**Screening crystals that contain titanium by mean nearest-neighbour distance**

This search goes through 13 crystals that contain titanium looking for a mean nearest-neighbour distance of 2.16 Å within 0.02 Å. The mean nearest-neighbour distance of each candidate comes from a separate PBE+D3(BJ) calculation in the unnamed code. The table below lists the mean atomic mass of each candidate, which is already known.

| candidate | structure | mean atomic mass (u) |
|---|---|---|
| TiSi4Sn3S16 | I-4m2 | 42.9 |
| NaTi2HO5 | Cm | 22.2 |
| TiPtSe3S | P3m1 | 85.3 |
| Ti4TeSe3S4 | P3m1 | 57.0 |
| TiSn2Se3S3 | P3m1 | 68.7 |
| TiGePTe2 | R3m | 81.3 |
| TiCl4 | P2/c | 37.9 |
| Ti2TeSeS2 | Pm | 61.1 |
| Ti2VSe2S4 | P3m1 | 48.1 |
| Hf4TiSe8S2 | P3m1 | 97.2 |
| ZrTiTe2Se2 | Pm | 92.0 |
| TiMoSe4 | P-6m2 | 76.6 |
| Ti5Se3S7 | P3m1 | 46.7 |

In earlier results for crystals that contain titanium, the mean nearest-neighbour distance was mostly larger where the mean atomic mass was higher. We use that to pick the next candidate. Our first calculation is for TiGePTe2, with a result of 2.65 Å. We need to come down, so we try TiCl4, whose mean atomic mass of 37.9 u is lower. The calculation gives 2.26 Å. A linear estimate from the last two results points to a mean atomic mass of roughly 26.8 u. We take NaTi2HO5, at 22.2 u the nearest one left, and obtain 1.71 Å. This is where the search stops. Judging by the results and the guiding rule, a matching crystal would have a mean atomic mass somewhere between 22.2 u and 37.9 u. Among the candidates not yet tried, none lies there. The closest result so far is 2.26 Å, for TiCl4.